We sought, among 13 crystals that contain lanthanum, one with an elastic constant C11 of 292 GPa, within 10 GPa. The elastic constant C11 was calculated for one candidate at a time, using SevenNet-l3i5 in SevenNet 0.13.0. Below, the candidates are listed together with their formation energy, taken from earlier calculations.

```
candidate   structure  formation energy (eV/atom)
LaAlSe3      P6_3/mmc                       -1.31
LaTaSi2O8       I-4m2                       -2.84
La2TiRuO6      P4/mmm                       -2.61
LaSe        rock salt                       -2.00
La2In8Co       P4/mmm                       -0.38
LaCeTa2Te2       P4mm                       -0.41
LaAlPbO4         I4mm                       -2.56
LaAlGa2S6      P4/mmm                       -0.53
NaLaSi2O6      P4/mmm                       -2.65
La2LuScO6          R3                       -3.44
La2MgGeO6      P4/mmm                       -2.73
NaLaHf2O6      P4/mmm                       -3.26
LaScIn6        P4/mmm                       -0.42
```

Earlier results for crystals that contain lanthanum show that those with a higher formation energy mostly have a lower elastic constant C11, and this trend guided the choice of candidates.

Starting with LaAlPbO4, we obtain an elastic constant C11 of 221 GPa. Being too low, the value calls for a lower formation energy. For NaLaHf2O6, with -3.26 eV/atom, the result is 317 GPa. From the last two results, a straight line meets the target at a formation energy of roughly -3.08 eV/atom. Among those left, LaTaSi2O8 is nearest with -2.84 eV/atom, and its result is 303 GPa. Assuming a linear relation between the last two points, the target corresponds to a formation energy of roughly -2.51 eV/atom. Among the candidates left, La2TiRuO6 is closest at -2.61 eV/atom, and it yields 244 GPa. Following the linear estimate of about -2.80 eV/atom for the formation energy, the next candidate was La2MgGeO6 (-2.73 eV/atom), which yields 292 GPa. This crystal is therefore the one sought, and the search ended after five runs.